# Finding a crystal with a target effective electron mass among crystals that contain lanthanum

Our question is which of 8 crystals that contain lanthanum has an effective electron mass of 0.282 mₑ, allowing a tolerance of 0.030 mₑ. We calculate the effective electron mass with TPSS in VASP, one candidate after another. Before these calculations, the crystal structures had already been relaxed with a different method, r2SCAN. The table below lists the band gap of all candidates, taken from calculations done earlier.

| candidate | structure | band gap (eV) |
|---|---|---|
| LaLuMgO4 | I4mm | 2.955 |
| La3Al4BiO12 | Im-3m | 3.932 |
| La2LuAlO6 | C2/m | 3.896 |
| LaYMgO4 | I4mm | 2.816 |
| LaYAl2O6 | Pmma | 4.004 |
| LaMgInO4 | I4mm | 1.670 |
| LaAlO3 | cubic perovskite | 3.484 |
| LaMgAlO4 | I4mm | 2.603 |

Earlier work on crystals that contain lanthanum shows a trend that helps here, since a larger band gap tends to come with a larger effective electron mass. Following this trend, we can pick the next candidate more sensibly. We begin with La2LuAlO6, whose effective electron mass comes out as 0.994 mₑ. Since the result is too high, the next candidate should have a smaller band gap. LaMgInO4, at 1.670 eV, gives 0.279 mₑ. This crystal therefore meets the target of 0.282 mₑ within the tolerance, and the search stops after two runs.